Setting the maximum zone-centre phonon frequency without LO shift of SiSn (Pmma): a search over biaxial strain in the (001) plane

Calculations with PET-MAD-S 1.6 in UPET determine the biaxial strain in the (001) plane at which SiSn (Pmma) has a maximum zone-centre phonon frequency without LO shift of 420.47 cm⁻¹, to within 2.00 cm⁻¹. Runs are available only at -1.5, -0.75, 0, +0.75 and +1.5 %.

At +1.5 % the result is 411.51 cm⁻¹. The first run used the setting at one end of the range, and its value came out too low. That leaves only the settings on one side, so 0 % is tried next. It gives 428.46 cm⁻¹. A straight line through the last two runs reaches the target at about +0.71 %. The nearest available setting, +0.75 %, gives 419.94 cm⁻¹. The target is 420.47 cm⁻¹, and this result is within tolerance. The search ends after three runs.